For HfSi2GeO8 (Pm), the effective hole mass depends on the biaxial strain in the (010) plane. This search finds the biaxial strain in the (010) plane that gives an effective hole mass of 1.767 mₑ, within 0.010 mₑ. The calculations are done with PBEsol in VASP 6.6.1. Only the settings -1.5, 0, +1.5 and +3 % are available for runs.

Run one uses 0 %. It yields 1.596 mₑ. Since the value is too low, the setting has to change. Which way to change it is unknown after one run. The run at +1.5 % gives 1.665 mₑ.

Fitting a straight line to the last two runs gives an estimate of +3.7 %. The run is made at +3 %, the nearest available setting. The result is 1.764 mₑ. The result is close enough to the target. The search finishes after three runs.